## Screening ionisation energies of films with (100) faces

The aim is an ionisation energy of 5.03 eV, within 0.10 eV, among 14 films with (100) faces. Each candidate gets its own HSE06@PBE calculation in GPAW. Relaxation of the structures was done separately, with PBEsol, ahead of these runs. Known band gaps of the candidates, taken from earlier calculations:

```
candidate	crystal structure	film	band gap (eV)
MgZn2S3(100)	I-4m2	5.8 Å	3.6
GeO2(100)	P4_2/mnm	8.8 Å	3.9
SrBrF(100)	P4/nmm	8.4 Å	5.4
K2PtH4(100)	I4/mmm	8.5 Å	3.8
HfSnS4(100)	P2_1	18.6 Å	1.4
NaInTeSe(100)	C2/m	12.0 Å	2.4
ZrHfO4(100)	Pmmn	7.2 Å	5.4
Hf5S2O8(100)	–	12 Å, S at the surface	2.7
Al5As4P(100)	I-4	4.5 Å	1.3
NbGaO4(100)	I-4m2	5.7 Å	3.9
Mg3H2Cl4(100)	I4/mmm	10.9 Å	5.4
Zn2HgSeS2(100)	Imm2	5.9 Å	2.7
GaAlSb2(100)	P-4m2	19.6 Å	1.1
Si2Ge3Sn(100)	I-4m2	4.0 Å, H-capped	2.1
```

Within films with (100) faces, earlier results mostly pair a larger band gap with a higher ionisation energy. The selection follows this.

First candidate: Mg3H2Cl4(100), with an ionisation energy of 8.31 eV. Above target, so the next pick is Al5As4P(100), whose band gap, 1.3 eV, is smaller. Result: 5.98 eV. With the value too high, GaAlSb2(100) comes next for its smaller band gap of 1.1 eV, and it gives 4.93 eV. This is the crystal we were looking for, so the search stops here.